Problem: find a crystal among 12 crystals of two elements with a density of 3.21 g/cm³, within 0.40 g/cm³. Method: calculate the density with PBE in the unnamed code, candidate by candidate. For all candidates, the mean atomic mass is known in advance:

\begin{tabular}{lrr}
\hline
candidate & structure & mean atomic mass (u) \\
\hline
WMo5 & P-3m1 & 110.6 \\
FePt & P6\_3/mmc & 125.5 \\
MgH2 & P6\_3mc & 8.8 \\
RbBr & P3\_221 & 82.7 \\
SnTe & I-4m2 & 123.2 \\
Be3H2 & P4/mbm & 5.8 \\
Rb2Na & antifluorite & 64.6 \\
K3Al & Cu3Au type & 36.1 \\
Si5Ge2 & P6/mmm & 40.8 \\
Mg2Ge3 & I4\_132 & 53.3 \\
SrCl2 & P-6m2 & 52.8 \\
Zr7O16 & P1 & 38.9 \\
\hline
\end{tabular}

Earlier results for crystals of two elements show that those with a higher mean atomic mass mostly have a higher density. This guides the choice.

1. The search starts with MgH2, which gives 1.09 g/cm³.
2. This is too low, so the next candidate should have a higher mean atomic mass: K3Al, with 36.1 u. It gives 1.25 g/cm³.
3. Since the value is too low, we choose Mg2Ge3, whose mean atomic mass is higher, at 53.3 u. Its result is 3.08 g/cm³.

This is the crystal we were looking for, so the search ends here.